At which biaxial strain in the (001) plane does SmCo2Ge2 (I4/mmm) attain a density of states near the Fermi level of 1.936 states/eV per atom (tolerance 0.007 states/eV per atom)? This is addressed with PBEsol calculations performed in VASP. Calculations are available only at the following settings: -2.4, -1.6, -0.8 and 0 %.

The first run, at 0 %, gives 2.039 states/eV per atom. With the first result, obtained at the end of the range, exceeding the target, the remaining candidates all lie on one side. -1.6 % follows and yields 1.933 states/eV per atom.

With this result inside the tolerance, the search concludes after two runs. Interpolating between the calculated points, 1.936 states/eV per atom is reached at about -1.555 %.